**Which biaxial strain in the (001) plane yields the wanted minimum optical phonon frequency in ScNbO4 (P2/c)**

At what biaxial strain in the (001) plane does the minimum optical phonon frequency of ScNbO4 (P2/c) reach 134.04 cm⁻¹, within 0.60 cm⁻¹? Calculations with PBEsol in the unnamed plane-wave code answer this. Calculations can be done for 0, +1, +2 and +3 % and for no other setting.

A first calculation at 0 % gives 136.45 cm⁻¹. The result is too high, and the first run sat at the edge of the range. So only one direction is left. Running +2 % gives 130.36 cm⁻¹. A straight line through the last two results points to +0.8 %. The nearest setting we can use is +1 %. It gives 134.20 cm⁻¹. Close enough to the target of 134.04 cm⁻¹. The search ends after three runs.